### Candidates among crystals of space group Pmm2 with a prescribed effective hole mass

Which of 10 crystals of space group Pmm2 has an effective hole mass of 0.30 mₑ, within 0.04 mₑ? The effective hole mass is calculated for one candidate at a time, with LDA in CP2K 2026.2.

Earlier calculations provide the minimum direct gap of every candidate. The values are shown below.

```
candidate   minimum direct gap (eV)
Al4SbAsP2                     0.687
MgCdSnO3                      0.933
Zn6Te2SeS3                    1.075
Ga2B2AsN3                     1.417
B4PN3                         1.190
Ti2BrN2Cl                     0.494
Al4BiSb3                      1.103
MgZnI2Br2                     2.249
ZnSn3O4                       1.623
Ga2In2AsP3                    0.487
```

For crystals of space group Pmm2, earlier results indicate that the minimum direct gap and the effective hole mass mostly rise together. Candidates were therefore chosen on this basis.

The search begins with Ga2B2AsN3, which gives 1.07 mₑ.

The last value lies above the target. Moving to a smaller minimum direct gap, Ti2BrN2Cl (0.494 eV) is calculated, and 0.25 mₑ is obtained.

Since the value is too low, a candidate with a larger minimum direct gap is chosen. Al4SbAsP2 (0.687 eV) gives 0.36 mₑ.

The search was stopped after three runs. A minimum direct gap between 0.494 eV and 0.687 eV is expected for the wanted crystal, as inferred from the results collected and from the rule followed in the search. None of the candidates left untried lies in that interval. Of the crystals computed, Ti2BrN2Cl came closest, with 0.25 mₑ.